Shear strain between [1-100] and [0001] and the minimum direct gap of GeSnTeS (R3m)

The question addressed here is at which shear strain between [1-100] and [0001] the minimum direct gap of GeSnTeS (R3m) comes to 0.418 eV within 0.006 eV. Calculations with r2SCAN+rVV10 in VASP 6.6.1 provide the answer. Runs can be carried out at 0, +1.12, +2.25 and +3.38 %, and at no other setting.

The first run, at +2.25 %, gives 0.385 eV.

The result lies below the target. Since one run alone does not indicate the direction, a second run follows at +1.12 %, giving 0.422 eV. This value lies within the tolerance of the target, so the search stops here.